Search over shear strain between [100] and [001] for Fe2CoRh (P4/mmm): the mean nearest-neighbour distance should come to 2.4532 Å within 0.0020 Å. Calculations: vdW-DF-C09, SIESTA. Calculations can be done at 0, +1.12, +2.25 and +3.38 % only.

First run at +1.12 %: 2.4629 Å. This is too high, but one point gives no direction. Trying +3.38 %, which gives 2.4407 Å.

The last two points put the target near +2.1 % on a straight line. Run at +2.25 %, the nearest available, gives 2.4520 Å. That lies close enough to the target of 2.4532 Å, and the search stops here after three runs.